## Searching point defects in crystals that contain hafnium for a given substitution energy

Among 15 point defects in crystals that contain hafnium, I looked for one with a substitution energy of 3.232 eV, give or take 0.200 eV. Each candidate was calculated separately with MACE-MPA-0+D3(BJ) in MACE. Earlier calculations give the following distance to the site's neighbours for the candidates:

| candidate | crystal structure | defect | mean distance to neighbours (Å) |
|---|---|---|---|
| Hf3Si3N8 | R3 | C-doped, cell of 28 atoms | 1.84 |
| ZrHfSi2O8 | I-4m2 | B-doped, cell of 48 atoms | 1.50 |
| ZrHfSeS3 | P3m1 | As-doped, cell of 36 atoms | 2.68 |
| HfSnO4 | Cmmm | Y-doped, −0.8% biaxial strain in the (010) plane, cell of 24 atoms | 2.20 |
| ZrHfO4 | P-4m2 | Si-doped, cell of 24 atoms | 1.71 |
| BaSrZrHfO6 | P4/mmm | Sb-doped, cell of 40 atoms | 2.02 |
| HfO2 | I4_1/amd | Nb-doped, −0.5% biaxial strain in the (001) plane, cell of 30 atoms | 2.02 |
| Hf4TeSe7 | Pm | Br-doped, cell of 24 atoms | 2.79 |
| Hf2SeS3 | P3m1 | P-doped, cell of 24 atoms | 2.50 |
| HfSe2 | CdI2 type | Bi-doped, cell of 27 atoms | 3.02 |
| Hf2Se3S | P3m1 | Zr-doped, cell of 24 atoms | 2.68 |
| HfSnSe3S | P3m1 | As-doped, cell of 24 atoms | 2.63 |
| ZrHf2TiO8 | Pm | Cl-doped, cell of 24 atoms | 2.68 |
| Hf2SnSe3S3 | P3m1 | Al-doped, cell of 36 atoms | 2.48 |
| HfPtSnSe6 | P3m1 | Ti-doped, cell of 36 atoms | 2.57 |

For point defects in crystals that contain hafnium, earlier results suggest that those with a larger distance to the site's neighbours mostly have a lower substitution energy. That helps narrow down which candidate to try.

1. Starting with As-doped ZrHfSeS3, the calculated substitution energy is 2.090 eV.
2. The value falls short, so the search moves to a smaller distance to the site's neighbours. P-doped Hf2SeS3, with 2.50 Å, comes out at 2.299 eV.
3. The linear estimate from the last two results is a distance to the site's neighbours of about 1.70 Å. Si-doped ZrHfO4 comes closest among those left, with 1.71 Å, and gives 2.899 eV.
4. Since the result is below the target, I picked a crystal with a smaller distance to the site's neighbours, B-doped ZrHfSi2O8 with 1.50 Å, and got 3.208 eV.

This crystal fits 3.232 eV, which means the search is over after four runs.